**Locating a target estimated Vickers hardness among crystals of space group P-43m that contain nitrogen**

The question is which of 10 crystals of space group P-43m that contain nitrogen has an estimated Vickers hardness of 4.4 GPa, within 0.6 GPa. The estimated Vickers hardness is calculated for one candidate at a time with SevenNet-l3i5 in SevenNet 0.13.0.

The table below lists the volume per atom for each candidate, taken from earlier calculations.

```
candidate,volume per atom (Å³)
Ga3InN4,12.77
AlIn3N4,14.55
Al3InN4,11.77
In4P3N,23.05
Al4P3N,17.71
GaIn3N4,14.93
B4PN3,7.05
B4P3N,10.18
GaAl3N4,10.89
Ga4P3N,18.14
```

In earlier results for crystals of space group P-43m that contain nitrogen, the estimated Vickers hardness is mostly lower where the volume per atom is larger. This is used to choose the next candidate. Starting with B4P3N, the calculation gives 18.9 GPa. With the result too high, Al4P3N is chosen for its larger volume per atom of 17.71 Å³. It yields 5.4 GPa. A straight line through the last two results puts the target at a volume per atom of about 18.27 Å³. Of those left, Ga4P3N comes nearest (18.14 Å³), and it gives 4.8 GPa. Here the search stops, since this crystal meets the target within the tolerance.